The question is which of 9 crystals of four elements has a volume per atom of 9.63 Å³, within 0.60 Å³. The volume per atom is calculated with r2SCAN in the unnamed code, one candidate at a time. For all candidates, the mean atomic mass is known in advance:

| candidate | mean atomic mass (u) |
|---|---|
| ZrGe2SnO8 (P-1) | 40 |
| Mg2Cd2TeSe3 (P3m1) | 80 |
| ScAlIn4N6 (P3m1) | 51 |
| Al3GaAs2P2 (P-1) | 45 |
| Mg2Pb2Te3Se (Pmmm) | 116 |
| GaAuSnS4 (I-4) | 73 |
| BaCu4Pb3Te8 (I4mm) | 127 |
| KMnCuCl6 (P312) | 41 |
| AlIn2AsP2 (P3m1) | 66 |

In crystals of four elements, as earlier results show, the volume per atom mostly rises with the mean atomic mass, being larger where the mean atomic mass is higher, and the choice follows this. For ScAlIn4N6, the first candidate, the volume per atom comes out as 14.52 Å³. Since the result is too high, ZrGe2SnO8 is taken next, with its lower mean atomic mass of 40 u. It gives 10.00 Å³. With this value inside the tolerance, the search is complete after two runs.